### Finding among crystals that contain aluminium a crystal with a given Young's modulus

This search looks among 14 crystals that contain aluminium for one whose Young's modulus equals 78.65 GPa, within 3.00 GPa. Candidates are calculated one after the other with WC in SIESTA 5.4.2.

Earlier calculations provide the mean nearest-neighbour distance for every candidate, as shown in the following table.

```json
[
  {"candidate": "GaAlP2", "structure": "P-4m2", "mean nearest-neighbour distance (Å)": 2.3747},
  {"candidate": "AlGa2", "structure": "fluorite", "mean nearest-neighbour distance (Å)": 2.6735},
  {"candidate": "AlAs", "structure": "zinc blende", "mean nearest-neighbour distance (Å)": 2.4731},
  {"candidate": "AlGaAg2Te4", "structure": "I-4", "mean nearest-neighbour distance (Å)": 2.6676},
  {"candidate": "AlSb", "structure": "Pa-3", "mean nearest-neighbour distance (Å)": 2.6619},
  {"candidate": "Al2AsP", "structure": "R3m", "mean nearest-neighbour distance (Å)": 2.4055},
  {"candidate": "Ta2Al3Co", "structure": "R-3m", "mean nearest-neighbour distance (Å)": 2.5897},
  {"candidate": "AlGa2As3", "structure": "I-4m2", "mean nearest-neighbour distance (Å)": 2.4663},
  {"candidate": "MgAl3", "structure": "Cmmm", "mean nearest-neighbour distance (Å)": 2.9230},
  {"candidate": "AlGaBi2", "structure": "P3m1", "mean nearest-neighbour distance (Å)": 2.7597},
  {"candidate": "Al2CuAuSe4", "structure": "I-4", "mean nearest-neighbour distance (Å)": 2.4444},
  {"candidate": "Al2SbAs", "structure": "R3m", "mean nearest-neighbour distance (Å)": 2.5271},
  {"candidate": "Al2NiAg", "structure": "R-3m", "mean nearest-neighbour distance (Å)": 2.5574},
  {"candidate": "AlCuSn", "structure": "Ima2", "mean nearest-neighbour distance (Å)": 2.6483}
]
```

In earlier results for crystals that contain aluminium, the Young's modulus mostly falls as the mean nearest-neighbour distance rises, so that a larger mean nearest-neighbour distance goes with a lower Young's modulus. The candidates are chosen accordingly.

The first candidate is AlGa2As3, with a calculated Young's modulus of 103.52 GPa.

Because the value is too high, the search turns to Al2NiAg, which has a larger mean nearest-neighbour distance (2.5574 Å). The calculation gives 128.98 GPa.

Contrary to the rule of thumb, Al2NiAg lies further from the target than the previous candidate. This shows that the mean nearest-neighbour distance is not the only factor, and the search goes on. Since the value is too high, a candidate with a larger mean nearest-neighbour distance is chosen next. This is AlGaAg2Te4, whose mean nearest-neighbour distance is 2.6676 Å, and its result is 42.29 GPa.

By a straight line through the two latest results, the target lies near a mean nearest-neighbour distance of 2.6214 Å. So next is AlCuSn, at 2.6483 Å: 90.65 GPa.

To bring the value down, the next candidate should have a larger mean nearest-neighbour distance. The choice is AlSb, at 2.6619 Å, which gives 77.89 GPa.

This crystal is the one that was looked for, so the search ends here.